Among 9 crystals that contain aluminium, one is sought whose Young's modulus lies within 8.00 GPa of 65.54 GPa. Candidates are calculated one after the other, using rigid-ion Morse in LAMMPS 22 Jul 2025. For each candidate, the volume per atom is known from earlier calculations. The values follow.

```
candidate	volume per atom (Å³)
Mg3Al2O6 (R3m)	10.5
Al2GeO5 (Pnma)	10.6
MgAl2O4 (Imma)	9.1
Sr3Al2O6 (I4/mmm)	13.1
ZrAl2O5 (Cmcm)	11.2
CaZrAl2O6 (P4/mmm)	9.8
Li2Al2SiGe3O12 (P1)	10.6
BaTiAl2O6 (P2_1/m)	12.9
Sr2Ca2Al6O13 (Fmm2)	15.3
```

Earlier data on crystals that contain aluminium link the volume per atom to the Young's modulus. A larger volume per atom there mostly means a lower Young's modulus. This directs the search.

The first run is for BaTiAl2O6. Its Young's modulus is 109.36 GPa. The result is above the target. The next candidate should have a larger volume per atom. Sr3Al2O6, at 13.1 Å³, gives 97.71 GPa. This is too high. A crystal with a larger volume per atom is next: Sr2Ca2Al6O13, with 15.3 Å³. It gives 64.84 GPa. The search ends with this crystal, after three runs. Its result is within the tolerance.